The density of Cu (hcp) was to be brought to 9.06 g/cm³, within 0.02 g/cm³, by choosing the biaxial strain in the (11-20) plane. Each run used WC in GPAW 26.7.0. Runs were possible only at -2.4, -1.2, 0, +1.2 and +2.4 %.

The first run, at 0 %, gave 9.16 g/cm³.

The last value came out too high. As stretching a crystal usually lowers its density, the appropriate side was clear, and +1.2 % produced 9.05 g/cm³.

That met the target of 9.06 g/cm³ within the tolerance, which closed the search.